# Which of the crystals of space group P3m1 comes closest to the wanted transverse speed of sound

Among 15 crystals of space group P3m1, one is sought whose transverse speed of sound equals 1.970 km/s to within 0.100 km/s. Candidates are calculated one by one with PET-OMat-S in UPET.

The table gives the known mean atomic mass for every candidate.

\begin{tabular}{lr}
\hline
candidate & mean atomic mass (u) \\
\hline
GaInN2 & 53.1 \\
ZrHf3Nb2N6 & 74.7 \\
WMoSiC & 80.0 \\
Ta2Nb2CN3 & 75.2 \\
InCuAuBi & 146.1 \\
NiIrRu2 & 113.3 \\
AlBP2 & 24.9 \\
Ti3Al2W3C4 & 66.4 \\
Hf2VCN2 & 74.7 \\
Sn2PbC3 & 80.1 \\
In2Au2Bi & 166.5 \\
AlCuPt2 & 120.2 \\
TiTaMo & 108.3 \\
Co5Ni2Cu & 59.4 \\
In2BSb2As & 93.1 \\
\hline
\end{tabular}

Among crystals of space group P3m1, a higher mean atomic mass has mostly gone with a lower transverse speed of sound in earlier results. The choice of candidates follows this.

Starting with ZrHf3Nb2N6, the result is 3.407 km/s. A value above the target calls for a higher mean atomic mass. The choice is AlCuPt2, whose mean atomic mass is 120.2 u, and its result is 2.032 km/s. The search is complete. This crystal is the one that was looked for.